At what biaxial strain in the (100) plane does the in-plane stress of BaSrZr2O6 (Amm2) reach -7.799 GPa, within 0.700 GPa? Calculations with PBEsol in VASP answer this. Calculations can be done for -2, -1, +1 and +2 % and for no other setting.

A first calculation at +1 % gives 3.160 GPa.

The result is too high, and more stretching needs more tensile stress. So -2 % is the next setting. It yields -7.967 GPa. Close enough to the target of -7.799 GPa. The search ends after two runs.